**Which pressure gives HgO2 (Pa-3) the mean nearest-neighbour distance we want?**

At which pressure does the mean nearest-neighbour distance of HgO2 (Pa-3) reach 1.7593 Å, within 0.0020 Å? I answer this with HSE06 calculations in the unnamed code. You can choose among 0, 5, 10 and 15 GPa, since these are the settings at which runs can be done.

I start at 10 GPa and get 1.7330 Å. The value so far is too low. Since pressure usually brings the atoms closer together, I know which side to search on, and I try 0 GPa next. It gives 1.7604 Å.

This meets the target of 1.7593 Å within the tolerance, and the search stops. Between the runs, an interpolation puts the exact value of 1.7593 Å at about 0.40 GPa.